A hunt through crystals of space group I4/mcm for a target volume per atom

Here the goal is a volume per atom of 24.228 Å³, to within 0.500 Å³, and the candidates are 13 crystals of space group I4/mcm. Using LDA in the unnamed plane-wave code, we calculate them one at a time.

The mean atomic mass of every candidate is already known:

```
candidate  mean atomic mass (u)
Mo5Si3                     70.5
Na2Au                      81.0
In5Bi3                    150.1
AuPb2                     203.8
Cd2Au                     140.6
Al2Cu                      39.2
Tl5Bi3                    206.1
EuTiO3                     49.6
Mo5Ge3                     87.2
Ta2Si                     130.0
Hf2Ir                     183.1
Li2Au                      70.3
Al3Mo5                     70.1
```

For crystals of space group I4/mcm, earlier results show that mean atomic mass and volume per atom tend to rise together: a higher mean atomic mass mostly means a larger volume per atom. We use this to pick the next candidate.

The first candidate is Al2Cu, with a volume per atom of 14.034 Å³.

That falls short of the target, which points to a higher mean atomic mass. The choice is Cd2Au, with a mean atomic mass of 140.6 u, and it comes out at 19.530 Å³.

That is too low, so the next pick has a higher mean atomic mass: Hf2Ir, at 183.1 u. It gives 18.835 Å³.

Hf2Ir breaks the rule of thumb. Its result lies further from the target, which shows that the mean atomic mass alone does not decide the outcome. Since the value falls short, we look for a higher mean atomic mass and choose Tl5Bi3, with 206.1 u. Its result is 29.131 Å³.

The linear estimate from the last two results is a mean atomic mass of about 195.1 u. That makes AuPb2, with 203.8 u, the nearest remaining match, and it gives 24.576 Å³.

With this result, the search is over: this is the crystal we wanted, found after five runs.